Calculations with G0W0@PBEsol in VASP are used to find, among 12 crystals that contain lithium, one with a minimum direct gap of 5.79 eV within 0.20 eV. Each calculation treats a single candidate. All calculations use structures relaxed beforehand with PBE. The candidates are listed below with their mean atomic mass, which is known beforehand.

| candidate | mean atomic mass (u) |
|---|---|
| Li2Te (antifluorite) | 47.16 |
| Li2O (antifluorite) | 9.96 |
| Li2ZrWO6 (R3) | 38.49 |
| LiAlO2 (P3m1) | 16.48 |
| Li3As (P6_3/mmc) | 23.94 |
| Li2S (antifluorite) | 15.31 |
| Li2Se (antifluorite) | 30.95 |
| LiPF6 (R-3) | 18.99 |
| LiCoO2 (R-3m) | 24.47 |
| CsLiSO (P3m1) | 46.98 |
| LiScBi2O7 (C2) | 52.90 |
| Li2WGeO6 (R-3) | 36.63 |

The selection relies on a trend found earlier for crystals that contain lithium: a higher mean atomic mass mostly accompanies a smaller minimum direct gap.

The first calculation, for LiCoO2, yields a minimum direct gap of 1.72 eV. This is too low, so a crystal with a lower mean atomic mass is taken next: Li2S, with a mean atomic mass of 15.31 u. It gives 5.92 eV. Since this crystal matches the target of 5.79 eV, the search concludes with it.